Finding the thickness of a film with (100) faces at which Al4N3F3 (C2) reaches a target ionisation energy

I looked for the thickness of a film with (100) faces that brings the ionisation energy of Al4N3F3 (C2) to 6.111 eV, within 0.004 eV, using PBE0@PBE in GPAW 26.7.0 and trying one setting after another. For the structures, I took the ones previously relaxed with PBEsol. Bear in mind that the calculations can be set up at 4.1, 8.1, 12.2 and 16.2 Å and at no other settings.

The first setting was 4.1 Å, with a result of 5.665 eV.

Since the starting run sat at the extreme end of the range and its result was already too low, the search could only move the other way. I tried 8.1 Å next and got 6.091 eV.

The change was in the right direction, only too small, so I moved further to 12.2 Å. That gave 6.110 eV.

Since this lies within the tolerance, the search was complete after three runs.